Search over share of Li replaced by Hg for a chosen lattice parameter c of LiGaTe2 (R3m)

The question is which share of Li replaced by Hg brings the lattice parameter c of LiGaTe2 (R3m) to 21.418 Å, within 0.009 Å. Each run uses PET-MAD-S 1.6+D3(BJ) in UPET. The search is limited to runs at 0, 7.69, 14.29 and 25 %.

A first calculation at 25 % yields 21.595 Å. The first run used the extreme setting and gave a value that is too high, so only settings on one side remain. The next is 7.69 %, which gives 21.446 Å. Going further in the same direction, to 0 %, gives 21.415 Å. That meets the target of 21.418 Å within tolerance. The search stops here, after three runs.